Searching crystals that contain aluminium for a given effective hole mass

Which of 9 crystals that contain aluminium has an effective hole mass of 1.8 mₑ, within 0.1 mₑ? Candidates are calculated one at a time, using mBJ in VASP 6.6.1. These calculations start from structures relaxed with PBE.

Each candidate has a band gap from earlier calculations. These are listed below.

| candidate | band gap (eV) |
|---|---|
| AlAuSe2 (P6_3/mmc) | 1.78 |
| RbHf2AlO6 (P4/mmm) | 4.75 |
| Al6P5N (C222) | 1.92 |
| Sc3AlGa4S12 (R3) | 2.16 |
| Y2Sc2AlInN6 (C2) | 2.03 |
| ScAlGaN3 (Cmcm) | 2.79 |
| ScAl2BiO6 (R3) | 3.95 |
| YSc2Al2N5 (C2/m) | 1.57 |
| LuAl2BiO6 (R3) | 3.99 |

Earlier results cover crystals that contain aluminium. In these, the effective hole mass is mostly larger where the band gap is larger. The search uses this as a guide.

The first candidate is RbHf2AlO6. Its effective hole mass comes out at 2.9 mₑ. The result exceeds the target. So the search moves to a smaller band gap, picking ScAl2BiO6 (3.95 eV). The result is 1.8 mₑ. This crystal fits the requirement. No further candidates are needed.